Here we search for the biaxial strain in the (010) plane that gives SnGeSiC (Pm) a volume per atom of 17.81 Å³, to within 0.03 Å³. The calculations are done with PBEsol, using GPAW 26.7.0. Before we look for an answer, keep in mind that calculations can only be run at a fixed set of settings, namely -1.5, -1, -0.5 and 0 %.

As a starting point we choose 0 %, and the calculation gives 18.11 Å³. At this point the result is too high. Here a basic fact helps us: stretching a crystal usually gives it more volume. Following it, we choose −0.5 % for the next run and obtain 17.99 Å³. We are closer now, though not yet there. Continuing the same way to −1.5 % gives 17.73 Å³. The last two runs define a straight line, and that line reaches the target near −1.19 %. The closest setting on offer is −1 %. It gives 17.86 Å³. Here no available setting gives the target. The neighbouring settings −1.5 % and −1 % give results on either side of 17.81 Å³, yet both fall outside the tolerance. The nearest result comes from −1 %, which gives 17.86 Å³. If we draw a straight line between the two results, it meets the target at about −1.19 %.